## Setting the share of Si replaced by Sn to obtain a target lattice parameter a for SiO2 (P6_3/mmc)

We want to know the share of Si replaced by Sn for which the lattice parameter a of SiO2 (P6_3/mmc) comes to 5.730 Å within 0.050 Å. Calculations with MS2, carried out in VASP, will tell us. For this task, the runs have been set up at 0, 25, 50, 75 and 100 % and at no other settings.

At 0 %, where we start, the calculation gives 5.232 Å.
Run one took an extreme setting and fell short. Settings on one side are all that is left. Trying 25 % gives 5.414 Å.
If we draw a straight line through the two most recent results, it meets the target near 68 %. We therefore run at 75 %, the closest setting we can use, and get 5.948 Å.
A linear estimate from the last two runs puts the target at roughly 55 %. The nearest setting available is 50 %, which gives 5.748 Å.
This meets the target of 5.730 Å within the tolerance, and the search is complete.